# Screening indium-doped crystals that contain silicon by change in volume per atom

The target is a change in volume per atom of 3.6 %, with a tolerance of 0.1 %. There are 12 indium-doped crystals that contain silicon to choose from. Each change in volume per atom comes from a PBEsol calculation in VASP 6.6.1.

Previously calculated values of the distance to the site's neighbours are shown below. Each row is one candidate.

```
candidate  crystal structure                                                               defect  mean distance to neighbours (Å)
Cr3Si                  Pm-3n                                           In-doped, cell of 32 atoms                           2.6039
Si3Ge                 Pmc2_1                                           In-doped, cell of 32 atoms                           2.5360
LaNbSi2O8              I-4m2                                           In-doped, cell of 36 atoms                           1.9829
SiGeSnN4                  Cc                                           In-doped, cell of 28 atoms                           2.0507
Hf3Si3N8                  C2                                           In-doped, cell of 28 atoms                           2.2058
BaSi2                   Pnma                                           In-doped, cell of 24 atoms                           2.7984
Si                   diamond                                           In-doped, cell of 54 atoms                           2.5114
Al2SiO5                 Pnma                                           In-doped, cell of 32 atoms                           1.9934
Y2Si2O7                 C2/m                                           In-doped, cell of 33 atoms                           2.0096
WSi2                    Immm  In-doped, −0.5% biaxial strain in the (100) plane, cell of 27 atoms                           2.6736
Co4Si3Ge                  R3                                           In-doped, cell of 32 atoms                           2.6319
Li2Si                   R-3m                                           In-doped, cell of 24 atoms                           2.5062
```

Candidates are chosen with one trend in mind. In earlier results for indium-doped crystals that contain silicon, those with a larger distance to the site's neighbours mostly show a smaller change in volume per atom.

For In-doped Co4Si3Ge, the first candidate, the change in volume per atom is 2.0 %.

The result is below the target. The next candidate should have a smaller distance to the site's neighbours. That is In-doped Hf3Si3N8, at 2.2058 Å, which gives 4.6 %.

The result is above the target. The next candidate should have a larger distance to the site's neighbours. That is In-doped Li2Si, at 2.5062 Å, which gives 3.6 %.

This crystal reaches 3.6 % within the tolerance. The search stops here.